At which pressure does the lattice parameter a of Al4Te2SeS (P3m1) reach 3.8212 Å, to within 0.0050 Å? Calculations with PBE+D3(BJ) in VASP answer the question. The available runs cover 0, 0.5, 1 and 2 GPa and nothing in between.

The search opens at 0.5 GPa, where the result is 3.8473 Å. The value so far is too high. Since pressure usually shortens the lattice parameters, the next setting to try is 2 GPa, which gives 3.8126 Å. The results at 0.5 GPa and 2 GPa bracket the target. A run at 1 GPa, between them, yields 3.8353 Å. None of the settings works. The target of 3.8212 Å lies between the values from 1 GPa and 2 GPa, adjacent settings that both fall outside the tolerance. Of these, 2 GPa is closer, with 3.8126 Å. Interpolating linearly, the target corresponds to about 1.62 GPa.